We search 10 films with (110) faces for an ionisation energy of 5.17 eV, within 0.08 eV, calculating one candidate at a time with MS2 in VASP 6.6.1. The structures used here had been relaxed with PBE in a previous step. Earlier calculations give the band gap for every candidate, as shown in the following table.

```json
[
  {"candidate": "AlSb(110)", "crystal structure": "zinc blende", "film": "8.8 Å", "band gap (eV)": 1.04},
  {"candidate": "SiS2(110)", "crystal structure": "I-42d", "film": "14.0 Å", "band gap (eV)": 2.85},
  {"candidate": "Cd3Se2S(110)", "crystal structure": "–", "film": "13 Å, S at the surface", "band gap (eV)": 1.37},
  {"candidate": "Al2B5N7(110)", "crystal structure": "–", "film": "9 Å, Al at the surface", "band gap (eV)": 0.43},
  {"candidate": "BN(110)", "crystal structure": "–", "film": "9 Å, B at the surface", "band gap (eV)": 2.77},
  {"candidate": "CdSe(110)", "crystal structure": "–", "film": "13 Å, Se at the surface", "band gap (eV)": 1.39},
  {"candidate": "Cd3TeSe2(110)", "crystal structure": "–", "film": "13 Å, Te at the surface", "band gap (eV)": 1.10},
  {"candidate": "MgO(110)", "crystal structure": "rock salt", "film": "6.0 Å", "band gap (eV)": 2.16},
  {"candidate": "NaCl(110)", "crystal structure": "rock salt", "film": "16.1 Å", "band gap (eV)": 4.90},
  {"candidate": "CdTe(110)", "crystal structure": "zinc blende", "film": "11.7 Å", "band gap (eV)": 1.49}
]
```

Among films with (110) faces, a larger band gap has mostly gone with a higher ionisation energy in earlier results, and the search uses this as a guide. The first candidate is CdSe(110), with an ionisation energy of 5.90 eV. Above the target, the search moves to a smaller band gap and takes Al2B5N7(110) (0.43 eV). This gives 2.94 eV. A straight line through the last two results puts the target at a band gap of about 1.15 eV. Of the remaining candidates, Cd3TeSe2(110) comes nearest (1.10 eV) and gives 5.41 eV. Joining the last two results by a straight line gives about 1.03 eV as the band gap for the target. AlSb(110), with 1.04 eV, is nearest among those left and gives 5.16 eV. With a result inside the tolerance, this is the crystal sought, found after four runs.